## The biaxial strain in the (0001) plane at which LaHg2 (P6/mmm) reaches a target volume per atom

This section searches for the biaxial strain in the (0001) plane that brings the volume per atom of LaHg2 (P6/mmm) to 26.43 Å³, within 0.02 Å³. All runs use r2SCAN in the unnamed plane-wave code. We can only run the calculations at -3, -2, -1 and 0 %.

We begin with a run at 0 %, which gives 26.57 Å³. So far the result is too high. We know that stretching a crystal usually gives it more volume. This points to -2 %, which yields 26.30 Å³. A linear estimate from the last two points puts the target at about -1.0 %. The closest setting available is -1 %, and it yields 26.43 Å³. This lies within the tolerance of the target, so the search ends after three runs.